### Searching films that contain strontium for a target electron affinity

We want to find, among 10 films that contain strontium, one with an electron affinity of 2.7 eV, give or take 0.1 eV. Candidates are calculated one after another with PBE in GPAW. Structures were not relaxed in these runs but taken from a prior relaxation with PBEsol. The table below lists the band gap for each candidate, taken from earlier calculations.

```
candidate         crystal structure                    film  band gap (eV)
SrCaPBr(110)                      –  9 Å, Ca at the surface           0.63
SrCaS2(110)                       –  8 Å, Ca at the surface           2.34
Sr2MgH6(10-10)                P-3m1                   4.7 Å           1.19
Sr2SO(11-20)                   R-3m                   7.8 Å           2.27
SrSnS2(110)                       –  8 Å, Sn at the surface           1.00
SrSnO2(010)                  P2_1/m                   8.9 Å           2.00
SrZn2SbAs(11-20)               P3m1                   6.5 Å           0.64
BaSrS2(110)                       –  8 Å, Ba at the surface           2.09
SrS(110)                          –  8 Å, Sr at the surface           2.27
SrF2(010)                      Pnma                   7.5 Å           6.10
```

In earlier work on films that contain strontium, the electron affinity has generally been smaller where the band gap is larger, so we pick candidates with that in mind.

The first candidate is Sr2MgH6(10-10), and its electron affinity comes out as 1.3 eV.

This is below the target, so we move to a crystal with a smaller band gap, namely SrCaPBr(110) (0.63 eV), which gives 2.7 eV.

This crystal is the one sought, which ends the search after two runs.